# Finding the pressure that gives Ga3B3AsN5 (P3m1) the wanted density

Calculations with VASP at the r2SCAN+rVV10 level are employed to determine the pressure at which the density of Ga3B3AsN5 (P3m1) equals 5.368 g/cm³ within 0.004 g/cm³. Only the settings 0, 0.5, 1 and 2 GPa are accessible to the calculations, which restricts the comparison to these points.

At 0 GPa, the initial calculation yields 5.325 g/cm³.

The result so far was too low, and since pressure raises the density, the next run used 1 GPa, which gave 5.366 g/cm³.

This value is within the tolerance of the target, so no further runs were needed, and the search was complete after two runs.